### Screening crystals that contain arsenic by Debye temperature

The question: which of 12 crystals that contain arsenic has a Debye temperature of 250.58 K, within 10.00 K? The Debye temperature is calculated with PET-OMAD-S in UPET 0.3.1, for one candidate at a time.

The known values of mean atomic mass for the candidates are as follows.

```
candidate	structure	mean atomic mass (u)
Ta4As3P	C2	122.4
ScAsO4	I4_1/amd	30.6
AlGa2InAs4	Cm	72.6
Ta5SbAs3	Cm	139.0
GaIn3As3N	Pmm2	81.6
Al4SbAs2P	Pm	51.3
GaIn3Sb2AsP	Pmm2	95.4
Al3SbAs2	I-4m2	58.8
BAs	zinc blende	42.9
Al2GaIn2SbAs4	Cm	77.5
Ga3AsP2	I-4m2	57.7
Ga5InAs4P2	Pm	68.8
```

Earlier results for crystals that contain arsenic show a pattern. Those with a higher mean atomic mass mostly have a lower Debye temperature. This guides our choice. First up is Al4SbAs2P, with a result of 352.11 K. Too high. The next candidate should have a higher mean atomic mass. We take Al2GaIn2SbAs4 (77.5 u), which gives 269.73 K. Drawing a straight line through the last two results suggests a mean atomic mass of about 83.6 u. Next is GaIn3As3N, which comes nearest with 81.6 u. It returns 265.02 K. This is above the target. Next comes GaIn3Sb2AsP, whose mean atomic mass is higher: 95.4 u. It gives 222.63 K. No match, then. The mean atomic mass of the wanted crystal ought to lie between 81.6 u and 95.4 u. That follows from the results and from the rule that guided the search. Yet none of the remaining candidates has a mean atomic mass in that range. The best result was for GaIn3As3N: 265.02 K.